At which share of W replaced by Mo does the volume per atom of WO3 (P4/ncc) come to 13.87 Å³? The answer is found by calculations with HSE06 in the unnamed plane-wave code. A deviation of up to 0.02 Å³ is accepted. The available settings are limited to 0, 25, 50, 75 and 100 %.

The search starts at 0 %. The result is 13.71 Å³. The first run used the setting at one end of the range, and its value is too low. Only settings on one side of it remain. The next run uses 25 %. It gives 13.73 Å³. The direction was right, but the step was too small. A run at 50 %, further along, follows. The result is 13.77 Å³. The last step fell short. The search continues past it, at 75 %. The calculation gives 13.86 Å³. The result is close enough to the target. The search finishes after four runs.